9 crystals with the wurtzite structure. Looking for a band gap of 1.772 eV (within 0.200 eV). One calculation per candidate, LDA in FLEUR MaX-R8.1. Before these runs, all structures were relaxed with PBEsol.

Known mean atomic mass for each candidate:

```
candidate  mean atomic mass (u)
AlN                          20
InAs                         95
AlP                          29
BN                           12
CdO                          64
SnC                          65
GaN                          42
InN                          64
GaSb                         96
```

Among crystals with the wurtzite structure, earlier results link a higher mean atomic mass to a smaller band gap in most cases. The choice follows this. Started with AlN. Got 4.136 eV. Over target, so higher mean atomic mass next. Candidate CdO, mean atomic mass 64 u. Result: 0.000 eV. From the last two results, a straight line points to a mean atomic mass of about 45 u. Ran GaN (42 u): 1.949 eV. That matches the target of 1.772 eV. This is the crystal we looked for.